## Mean nearest-neighbour distance of SnP (rock salt) as a function of share of P replaced by As

The target is a mean nearest-neighbour distance of 2.8826 Å for SnP (rock salt), within 0.0050 Å. To find the share of P replaced by As that gives it, runs with PBE in VASP were made. Calculations can only be run at 0, 25, 50, 75 and 100 %.

A first run at 25 % results in 2.8257 Å. One run leaves the direction open, and the value is too low. The second run, at 75 %, gives 2.8798 Å. With this, the search is complete after two runs.